## A target band gap among crystals that contain zinc

Among 14 crystals that contain zinc, one with a band gap within 0.060 eV of 2.338 eV is sought. Calculations with LDA in GPAW are run for one candidate at a time. These calculations start from structures that had already been relaxed with PBE.

For each candidate, the table gives the mean atomic mass, which is known beforehand.

| candidate | structure | mean atomic mass (u) |
|---|---|---|
| Zn3Hg3Te2Se3S | P31m | 110.2 |
| Zn3P2 | P4_2/nmc | 51.6 |
| ZnCd3Se2S2 | I4/mmm | 78.1 |
| ZnCoNiSn | P4mm | 75.4 |
| Zn5Hg3Te8 | P3m1 | 121.8 |
| ZnCdTeSe | Pm | 96.1 |
| Zn2CdSe2S | Cm | 72.2 |
| ZnSnO3 | R-3 | 46.4 |
| CeYZn2Cu2P4 | Pm | 61.1 |
| MgZnSe2 | P6_3mc | 61.9 |
| ZnCdGe2O6 | R3 | 41.9 |
| MgZnO2 | R-3m | 30.4 |
| ZnSe | zinc blende | 72.2 |
| Zn2CdTe3 | Imm2 | 104.3 |

Among crystals that contain zinc, a higher mean atomic mass has mostly gone with a smaller band gap in earlier results, and the search uses this as a guide.

1. First in line is Zn3P2, with a band gap of 0.185 eV.
2. The result falls short of the target. Moving to a lower mean atomic mass, the next candidate is ZnCdGe2O6 (41.9 u), which gives 1.542 eV.
3. The last two results, joined by a straight line, point to a mean atomic mass near 36.2 u. Next is MgZnO2, whose mean atomic mass of 30.4 u is the closest remaining. The result is 2.365 eV.

This is the crystal that was looked for, so the search ends here.